**Tuning the transverse strain of Co3Cu3Sn2 (Pmm2) by varying the strain along [100] under uniaxial stress**

We look for the strain along [100] under uniaxial stress that brings the transverse strain of Co3Cu3Sn2 (Pmm2) to -0.490 %, with a tolerance of 0.090 %, using SevenNet-0 calculations in SevenNet. The set of available settings is limited to -2.4, -1.2, +1.2 and +2.4 %.

At -1.2 %, the first calculation gives 0.463 %. The current value is too high, and a crystal that is stretched in one direction usually shrinks across it. This points towards +2.4 %, where the result is -0.843 %.

From a straight line through the two most recent points, the target lies near +1.4 %. At +1.2 %, the nearest available setting, the result is -0.432 %. As this falls within the tolerance, we stop the search, having made three runs in total.